**Candidates with a given band gap from crystals that contain magnesium**

For 12 crystals that contain magnesium, the question is which one has a band gap of 4.451 eV, give or take 0.200 eV. The band gap of each candidate is calculated in turn with LAK in VASP. For the crystal structures, a prior relaxation with PBE was used. The following table lists the known mean atomic mass of each candidate.

```
candidate   structure  mean atomic mass (u)
MgS            P6_3mc                  28.2
MgMoPb2O6        I4/m                  63.1
Mg2SiSnN4          Pc                  31.4
MgSn5O6            Cm                  59.5
Mg2Zn3S5          R3m                  40.5
MgZrOs2C4        P4mm                  68.0
MgAg2            C2/m                  80.0
CaMgF4           Cmmm                  23.4
MgZn2SeS2        P3m1                  49.7
Mg3Cd5SeS7        R3m                  58.6
MgSnSb2          Ima2                  96.6
MgAu        NiAs type                 110.6
```

Earlier results for crystals that contain magnesium show that those with a higher mean atomic mass mostly have a smaller band gap. This guides the choice of candidates.

For MgZn2SeS2, the first candidate, the result is 2.648 eV. Too low. The search turns to MgS, whose mean atomic mass of 28.2 u is lower, and finds 4.462 eV. With this result, the search has found its crystal.